**In-plane stress of CoSi2 (fluorite) as a function of biaxial strain in the (001) plane**

Exercise: at which biaxial strain in the (001) plane does the in-plane stress of CoSi2 (fluorite) reach 4.384 GPa, within 0.500 GPa? We answer this with PBEsol calculations in VASP. Consider only -2, -1, +1 and +2 %, since runs at any other setting are not possible here.

A first calculation at -1 % gives -2.286 GPa.

The current result is too low. It is known that more stretching needs more tensile stress. The search therefore moves to +2 %, which gives 4.670 GPa. The value 4.670 GPa at +2 % satisfies the condition. The search ends after two runs.